The mean nearest-neighbour distance of ZrO2 (P4_2/nmc) as a function of strain along [001] under uniaxial stress

The task is to find the strain along [001] under uniaxial stress at which ZrO2 (P4_2/nmc) has a mean nearest-neighbour distance of 2.070 Å, to within 0.001 Å. The calculations use PBEsol in SIESTA 5.4.2. Only the settings -3, -1.5, 0, +1.5 and +3 % are available for runs.

A first run at 0 % returns 2.082 Å. Too high, but a single point does not tell the direction. The second run, at -3 %, gives 2.096 Å.

The linear estimate from the last two runs is about +2.6 %. We use the closest setting, +3 %, and get 2.070 Å. The deviation from the target of 2.070 Å is within the tolerance, so no further runs are needed.

The following table summarizes every run in the order in which it was performed.

| strain (%) | mean nearest-neighbour distance (Å) |
|---|---|
| 0 | 2.082 |
| -3 | 2.096 |
| 3 | 2.070 |